The aim of this part of the work was to locate the biaxial strain in the (001) plane for which the volume per atom of Lu2NbAlO7 (Cm) equals 14.037 Å³ within a tolerance of 0.020 Å³. The calculations were carried out with vdW-DF-cx in SIESTA 5.4.2. Since runs are possible only at -0.8, 0, +0.8 and +1.6 %, the answer is restricted to these values.

The search started from 0 %, which gives a value of 14.149 Å³. It is known that stretching a crystal usually gives it more volume. As the current result was too high, this pointed to -0.8 % as the next setting, and the run there gave 14.041 Å³. The result is thus within the tolerance, and the search concluded after two runs in total.